The task is to find which of 10 crystals that contain fluorine has a band gap of 1.596 eV, within 0.300 eV. The band gap is calculated for one candidate at a time with HSE06 in VASP 6.6.1. The geometries were not relaxed in these calculations but taken from an earlier relaxation with r2SCAN.

The following table gives the known mean atomic mass of each candidate.

| candidate | structure | mean atomic mass (u) |
|---|---|---|
| Ca4Cl5F3 | Pm | 33 |
| Cs2PtH3F3 | Fmm2 | 58 |
| InH3NF3 | Aem2 | 24 |
| HfVF6 | Fm-3m | 43 |
| CaF2 | Pnma | 26 |
| NaTl2RhF6 | Fm-3m | 65 |
| MgF2 | rutile | 21 |
| Cs2InAgF6 | Fm-3m | 60 |
| InF | rock salt | 67 |
| BaGaGeF | P4/nmm | 75 |

In earlier work on crystals that contain fluorine, crystals with a higher mean atomic mass have mostly shown a smaller band gap. The next candidate is chosen with this in mind.

Starting with Ca4Cl5F3, the result was 6.497 eV. The value lies above the target. The next calculation was for NaTl2RhF6, which has a higher mean atomic mass (65 u), and the result was 3.976 eV. Too high. Following the rule of thumb, BaGaGeF was chosen next for its higher mean atomic mass of 75 u, and it gave 0.000 eV. The straight line through the two latest results met the target at a mean atomic mass of about 71 u, and InF, at 67 u, was the nearest candidate left. It gave 1.567 eV. The result matches the target of 1.596 eV, so this is the crystal that was looked for. The search took four runs.